**Finding the biaxial strain in the (0001) plane that gives BaSr2Ti3O9 (P-3m1) a chosen volume per atom**

For BaSr2Ti3O9 (P-3m1), the question is which biaxial strain in the (0001) plane brings the volume per atom to 12.565 Å³, within 0.020 Å³. Runs with SevenNet-l3i5 in SevenNet settle it. For this question the available settings are 0, +0.75, +1.5 and +2.25 %, and the answer must be drawn from among them.

The first run, at +1.5 %, gives 12.822 Å³. It helps here to recall that stretching a crystal usually gives it more volume. The value obtained so far is too high, so the next run uses 0 %, on the side this indicates, and yields 12.561 Å³.

With this result inside the tolerance, the search is complete. It took two runs. For completeness, interpolation between the runs gives about +0.023 % for exactly 12.565 Å³.